PBEsol calculations in GPAW 26.7.0 with local orbitals locate the strain along [110] under uniaxial stress that gives ZnGeP2 (I-42d) a band gap of 1.211 eV, within 0.010 eV. The crystal structures come from an earlier relaxation with HSE06. We can run calculations only at 0, +1, +2 and +3 %.

At +3 %, the first run yields 1.013 eV. The search opens at the extreme end of the range, and the result there is too low. That leaves settings on one side only. We run +2 % next and obtain 1.085 eV. From the last two runs, a linear estimate gives about +0.2 %. The closest setting is 0 %, and it gives 1.214 eV. The result lies within the tolerance, which ends the search after three runs.